Selecting a crystal with a set basal-plane lattice thermal conductivity at 300 K from crystals that contain sulfur

Goal: a basal-plane lattice thermal conductivity at 300 K of 18.72 W/(m K), within 0.60 W/(m K), among 9 crystals that contain sulfur. One candidate per run, calculated with PET-MAD-S 1.6 in UPET. The mean atomic mass of each candidate is already known:

```
candidate          mean atomic mass (u)
Mg2TeS (P-4m2)                     52.1
LaSF (P4/nmm)                      63.3
MgCdS2 (P-4m2)                     50.2
CuGeAsS (R3m)                      60.8
Zn6SeS5 (P3m1)                     52.6
ZnCd2SeS2 (I-4m2)                  72.2
NaNbS2 (P6_3/mmc)                  45.0
MgZn3S4 (I-42m)                    43.6
Cd2HgS3 (I-4m2)                    86.9
```

Among crystals that contain sulfur, earlier results show that a higher mean atomic mass mostly goes with a lower basal-plane lattice thermal conductivity at 300 K. This guides the choice of candidates.

The first candidate is CuGeAsS, with a basal-plane lattice thermal conductivity at 300 K of 10.86 W/(m K).

The result lies below the target, so the search moves to a lower mean atomic mass. NaNbS2, at 45.0 u, gives 18.76 W/(m K).

This is the crystal being looked for. The search ends after two runs.